**Selection by band gap within a set of crystals that contain bromine**

Using PBEsol+D3 in GPAW, we calculated the band gap for one candidate at a time in order to find which of 10 crystals that contain bromine reaches 4.35 eV within 0.08 eV. The crystal structures used in these calculations had previously been relaxed with r2SCAN.

For each candidate the mean atomic mass is already available, and the values are listed below.

```
candidate    structure  mean atomic mass (u)
Sr2IBr3          P-6m2                 90.31
Li2BrCl          Fd-3m                 32.31
Rb6IBr5           C2/m                 86.60
Li2BrCl           Imma                 32.31
CaBr2           rutile                 66.63
RbZn2BBr2O3        R32                 48.32
Sr2IBr2Cl         P3m1                 82.90
Rb12IBr10Cl       C2/m                 82.79
Cs2AgBiBr6       Fm-3m                106.21
Rb6Br5Cl          C2/m                 78.98
```

In previous work on crystals that contain bromine, crystals with a higher mean atomic mass were found for the most part to have a smaller band gap. This observation informed the order in which candidates were examined.

The search started with Rb6Br5Cl, yielding 3.99 eV.

To raise the value, a candidate with a lower mean atomic mass was selected. CaBr2, with 66.63 u, gave 4.35 eV.

This crystal thus satisfies the target of 4.35 eV and concludes the search.